This search looked for a maximum zone-centre phonon frequency without LO shift of 299 cm⁻¹, within 20 cm⁻¹, among 9 crystals that contain magnesium. The maximum zone-centre phonon frequency without LO shift was computed candidate by candidate with SevenNet-0 in SevenNet 0.13.0.

The table below records the bulk modulus of each candidate, taken from earlier calculations.

```
candidate,structure,bulk modulus (GPa)
MgPdO2,Pmna,120.43
MgNiO2,P3m1,154.90
MgPd,CsCl type,92.86
MgAu,CsCl type,82.28
MgZn5Cd2Te8,P3m1,39.97
MgZn5S6,R3,66.82
Mg3ZnSi2O8,R-3m,173.23
Mg3CdTe2S2,Cmm2,40.81
MgMnS2,R3m,53.25
```

The choice of candidates followed a trend seen in earlier results for crystals that contain magnesium: where the bulk modulus was higher, the maximum zone-centre phonon frequency without LO shift was mostly higher as well.

The first calculation, for MgZn5S6, returned 321 cm⁻¹. Since the value exceeded the target, MgMnS2 was chosen for its lower bulk modulus of 53.25 GPa. Its result was 309 cm⁻¹. This was the crystal sought, and the search for 299 cm⁻¹ ended after two runs.